For WMoSi2Ge2 (Cmmm), I searched for the thickness of a film with (010) faces that gives a density of states near the Fermi level of 1.106 states/eV per atom within 0.040 states/eV per atom, using PBE in VASP. There are no runs outside 4, 8.1, 12.1 and 16.2 Å, so intermediate settings cannot be checked.

First run, at 16.2 Å: 0.355 states/eV per atom. Too low at the extreme setting means the remaining settings are all on one side. The next run uses 12.1 Å and returns 0.432 states/eV per atom.

Right direction, too short. Going further, to 8.1 Å, gives 0.447 states/eV per atom. That step went the right way but not far enough, so next is 4 Å: 1.131 states/eV per atom. That is within the tolerance of the target, so the search stops here after four runs.